Using SevenNet with SevenNet-l3i5, we screen 12 crystals of space group R3m one by one for an elastic constant C13 of 32.97 GPa within 3.00 GPa. Previously calculated mean nearest-neighbour distances of the candidates are given below.

\begin{tabular}{lr}
\hline
candidate & mean nearest-neighbour distance (Å) \\
\hline
Al2GaB2N5 & 1.7091 \\
MnCdTe2 & 2.7722 \\
HfTi3TaN5 & 2.1599 \\
Co2Ni2Pt & 2.4770 \\
Mg2PI & 2.5460 \\
ZrVC & 2.1032 \\
GaHgSbS & 2.5025 \\
Mg2ZnCdO4 & 2.1718 \\
Mg5Te4S & 2.7069 \\
ZrNbC & 2.2347 \\
CdCoSi2As2 & 2.4452 \\
MgCd3Se2S2 & 2.5906 \\
\hline
\end{tabular}

The choice is guided by earlier results for crystals of space group R3m: those with a larger mean nearest-neighbour distance mostly have a lower elastic constant C13.

1. We start with ZrVC, whose elastic constant C13 comes out as 96.57 GPa.
2. The result exceeds the target. Next is CdCoSi2As2, with a larger mean nearest-neighbour distance of 2.4452 Å, which yields 58.42 GPa.
3. A linear estimate places the target near a mean nearest-neighbour distance of 2.6733 Å. The closest remaining candidate, Mg5Te4S at 2.7069 Å, yields 19.99 GPa.
4. A straight line through the last two results puts the target at a mean nearest-neighbour distance of about 2.6185 Å. Of the remaining candidates, MgCd3Se2S2 (2.5906 Å) comes nearest and gives 33.03 GPa.

This crystal fulfils the requirement, and the search is complete after four runs.